Calculations with PBE, carried out in CP2K, are used to find the strain along [100] under uniaxial stress that brings the band gap of Ta2O5 (Cmmm) to 2.268 eV, within 0.005 eV. Relaxed structures served as input, obtained beforehand with r2SCAN. Calculations are available only at the following settings: -0.8, 0, +0.8 and +1.6 %.

The search begins at +0.8 %, with a result of 2.233 eV.

This is too low. A single run does not show which way to go, so a second run is made at 0 %. It gives 2.266 eV. The search is complete after two runs, since the result lies within the tolerance.